Controlling the density of Nb2V3Mo (R-3m) by biaxial strain in the (0001) plane

At what biaxial strain in the (0001) plane does the density of Nb2V3Mo (R-3m) reach 7.991 g/cm³ within 0.010 g/cm³? Runs with mBEEF in VASP 6.6.1 settle this. Calculations are available only at -3, -2, -1 and 0 %, so the answer must be chosen from these settings.

The search begins at 0 % with a value of 7.832 g/cm³. The value so far is too low. Since stretching a crystal usually lowers its density, the next run uses -1 %, which gives 7.912 g/cm³. From a linear estimate based on the last two runs, the target should lie near -2.0 %. The run at -2 %, the nearest available setting, gives 7.990 g/cm³. This meets the target of 7.991 g/cm³ within the tolerance, and no further runs are needed.